This search goes through 8 crystals of space group Pmmm to find one with a maximum atomic spin moment of 0.664 μB, within 0.090 μB. Candidates are calculated one by one with revTPSS, using VASP. The crystal structures were relaxed beforehand with a different method, PBEsol. Earlier calculations give the density of states near the Fermi level of each candidate, as listed below.

| candidate | DOS within 0.2 eV of the Fermi level (states/eV per atom) |
|---|---|
| Ni3Pd | 1.46 |
| FeCoNiPd | 0.51 |
| FeCoAuPd | 0.76 |
| FeCoNiPt | 0.55 |
| Ni3Au | 1.26 |
| Co2PdPt | 0.95 |
| MnFeCoNi | 1.23 |
| Co4PdPt3 | 0.94 |

Earlier results for crystals of space group Pmmm show that those with a higher density of states near the Fermi level mostly have a smaller maximum atomic spin moment. This rule guides the choice of the next candidate.

1. The first calculation is for MnFeCoNi and gives 1.845 μB.
2. Too high. Following the rule of thumb, we pick Ni3Pd, with a higher density of states near the Fermi level of 1.46 states/eV per atom. The result is 0.741 μB.

This matches the target of 0.664 μB within the tolerance, so this crystal is the one we are looking for.